To find which of 9 crystals that contain scandium has a c-axis thermal expansion coefficient at 300 K of 6.41 ×10⁻⁶/K, within 0.30 ×10⁻⁶/K, we run PET-OMAD-S calculations in UPET 0.3.1 on one candidate at a time.

Earlier calculations give the Debye temperature of each candidate:

| candidate | structure | elastic Debye temperature (K) |
|---|---|---|
| Sc2AlN3 | P-3m1 | 891 |
| ScAlIn2N4 | R-3m | 598 |
| Sc2GaN3 | P-3m1 | 672 |
| YScP2O8 | I-4m2 | 624 |
| ScCuS2 | P3m1 | 401 |
| Sc2AlN3 | I4/mmm | 941 |
| YSc2N3 | P-3m1 | 770 |
| Sc2InN3 | P-3m1 | 645 |
| ScGaInN3 | P3m1 | 553 |

For crystals that contain scandium, earlier results suggest that the c-axis thermal expansion coefficient at 300 K is mostly smaller when the Debye temperature is higher. We let this guide the search.

Candidate one is ScGaInN3, and its c-axis thermal expansion coefficient at 300 K is 8.55 ×10⁻⁶/K. Too high. We pick a crystal with a higher Debye temperature, Sc2InN3 (645 K), and get 12.71 ×10⁻⁶/K. Sc2InN3 does not follow the rule of thumb, since its result is further from the target. So Debye temperature is only a rough guide, and the search continues. Since the value is too high, the next candidate has a higher Debye temperature: Sc2AlN3 (P-3m1) with 891 K, giving 6.43 ×10⁻⁶/K. That matches 6.41 ×10⁻⁶/K closely enough, and we have found our crystal.